### Dependence of the minimum direct gap of YNiSb (half-Heusler) on the biaxial strain in the (001) plane

To find the biaxial strain in the (001) plane for which the minimum direct gap of YNiSb (half-Heusler) is 1.178 eV (within 0.005 eV), I ran a series of PBEsol calculations in VASP. Only -3.6, -2.4, -1.2 and 0 % can be used as settings.

I started at 0 %, which gives 1.266 eV.
First run: an extreme setting, and the value is too high. There is nothing further out in that direction, so the search moves the other way. −2.4 % gives 1.217 eV.
A linear estimate from the last two points gives about −4.3 %, so I chose the nearest available setting, −3.6 %. This yields 1.175 eV.
The value is within the tolerance, so the search was complete after three runs.